**Screening crystals that contain oxygen for a target mean nearest-neighbour distance**

We ask which of 11 crystals that contain oxygen has a mean nearest-neighbour distance of 2.32 Å, within 0.02 Å, and calculate the mean nearest-neighbour distance one candidate at a time with MACE-MPA-0 in MACE 0.3.16.

We start from the mean atomic mass, which the table gives for each candidate.

```
candidate          mean atomic mass (u)
In3BrO4 (P4/mmm)                     61
BaSi3GeO9 (P-6c2)                    31
Sr2InPO6 (P4/mmm)                    42
YSc2TiO6 (R32)                       32
CaCeZr2O7 (Imma)                     43
Li8IrO6 (P6_3cm)                     23
MgGeO3 (Pnma)                        29
Si3SnO8 (Fmm2)                       28
MgAs2O6 (Cmmm)                       30
SrTiO3 (P4mm)                        37
GaCuW2O8 (P2)                        52
```

The choice follows a trend in earlier results for crystals that contain oxygen: a higher mean atomic mass usually comes with a larger mean nearest-neighbour distance. The first candidate is BaSi3GeO9, and its mean nearest-neighbour distance comes out as 1.73 Å. The result falls short of the target. We therefore pick In3BrO4, whose mean atomic mass is higher at 61 u, and obtain 2.31 Å. It is the crystal the search is after, so no further candidate is checked.